Screening crystals of three elements by maximum zone-centre phonon frequency without LO shift

The question was which of 11 crystals of three elements reaches a maximum zone-centre phonon frequency without LO shift of 845 cm⁻¹ within 30 cm⁻¹, and we answered it by calculating one candidate at a time with SevenNet-l3i5 in SevenNet. For each candidate the mean atomic mass was known beforehand, as the table shows.

```
candidate,structure,mean atomic mass (u)
Co4NiGe10,I4/mmm,68
Mo3SiC2,P6_3/mmc,57
ScAlO3,I4/mcm,24
CoCuRu2,Pmmm,81
RbS3Cl,R3m,43
Zr3Si5C8,P3m1,32
Hf3P2S3,P-62m,87
Si3GeO8,Pmmm,24
Cs4KF5,C2/m,67
Fe3Ni3Pt2,P-4m2,92
HfSi5Ge6,C2,63
```

The choice is guided by earlier results for crystals of three elements, in which a higher mean atomic mass mostly came with a lower maximum zone-centre phonon frequency without LO shift.

A first calculation for Cs4KF5 yields a maximum zone-centre phonon frequency without LO shift of 205 cm⁻¹. Too low, so a lower mean atomic mass was needed next. ScAlO3, with a mean atomic mass of 24 u, yields 857 cm⁻¹. The target, 845 cm⁻¹, is thus matched within the tolerance, and the search ends with this crystal after two runs.